# Search over strain along [010] under uniaxial stress for a target Fermi velocity of ZrTaGe2 (Pmm2)

The question addressed was at what strain along [010] under uniaxial stress the Fermi velocity of ZrTaGe2 (Pmm2) would be 5.359 ×10⁵ m/s, with a tolerance of 0.040 ×10⁵ m/s. It was answered by a series of PBEsol calculations in GPAW 26.7.0. Only the settings -2.4, -1.6, -0.8 and 0 % were accessible to the calculations.

The initial setting was −1.6 %, for which 5.082 ×10⁵ m/s was obtained.

Being too low, the result called for a second run, since one run alone did not indicate the direction. At −2.4 %, the value was 4.717 ×10⁵ m/s.

A linear estimate from the last two runs placed the target near −0.99 %. The run was made at the closest available setting, −0.8 %, and gave 5.365 ×10⁵ m/s.

This met the target of 5.359 ×10⁵ m/s within the tolerance, and no further runs were made.

The runs described above are listed below in the order in which they were made.

| strain (%) | mean Fermi velocity (×10⁵ m/s) |
|---|---|
| −1.6 | 5.082 |
| −2.4 | 4.717 |
| −0.8 | 5.365 |